Which of 12 crystals of space group P4/nmm reaches a density of 5.47 g/cm³, to within 0.20 g/cm³? Candidates are calculated in turn with PBEsol in VASP 6.6.1. The mean atomic mass of each candidate is already known and listed below.

```
candidate,mean atomic mass (u)
CaMnBi2,128.2
LaSBr,83.6
SrAgHS,57.1
YAlPt2P,107.4
HfAu,187.7
MgCuBi,98.9
LaAuSb2,144.8
CrWSbO,93.4
SrO,51.8
AlCoGe,52.8
LiPrSO,49.0
CoRu,80.0
```

Earlier results show a trend among crystals of space group P4/nmm: the mean atomic mass and the density mostly rise together, so a higher mean atomic mass points to a higher density. The candidates are chosen accordingly.

For MgCuBi, the first candidate, the result is 7.90 g/cm³. This is too high, so a crystal with a lower mean atomic mass is next: SrAgHS, with 57.1 u. It gives 5.35 g/cm³. This crystal is the one sought, which ends the search after two runs.